The mean nearest-neighbour distance of Mg2SeS (P3m1) is to be brought to 2.4422 Å, within 0.0030 Å, by varying the pressure. Each run is a PBE calculation in VASP. Runs are possible only at the following settings: 0, 1, 2 and 4 GPa.

At 0 GPa the first run gives 2.4979 Å. 2 GPa is chosen next, because the value is too high and pressure usually brings the atoms closer together. It gives 2.4683 Å. A linear estimate from the last two runs gives about 3.8 GPa. The next run uses the nearest setting, 4 GPa, and gives 2.4428 Å. This matches the target of 2.4422 Å within the tolerance, so the search ends after three runs.

The runs above, listed in the order in which they were carried out:

```
pressure (GPa)  mean nearest-neighbour distance (Å)
0                                            2.4979
2                                            2.4683
4                                            2.4428
```